# Search of crystals of space group C2/m for a crystal of given effective electron mass

Using PBEsol in VASP, I calculate the effective electron mass of one candidate at a time, looking among 10 crystals of space group C2/m for a value of 0.27 mₑ within 0.06 mₑ.

I start from the minimum direct gaps of the candidates, which earlier calculations provide:

| candidate | minimum direct gap (eV) |
|---|---|
| Mg3HgF8 | 3.34 |
| LaAlCu2O4 | 1.62 |
| GaAl3N4 | 2.72 |
| Sc4GaN5 | 1.21 |
| Y2C3N6 | 2.55 |
| Mg2ZnHg3O6 | 1.66 |
| Cs2SiS4 | 2.64 |
| NbGaO4 | 3.83 |
| Sc4GeO8 | 3.56 |
| Y3Al4N7 | 1.76 |

Earlier results for crystals of space group C2/m show that those with a larger minimum direct gap mostly have a larger effective electron mass. I use this to guide the choice. The search begins with Mg3HgF8, with an effective electron mass of 0.65 mₑ. Too high. I pick GaAl3N4, with a smaller minimum direct gap of 2.72 eV, and get 0.29 mₑ. That puts it within the tolerance of the target, so this is the crystal sought, found after two runs.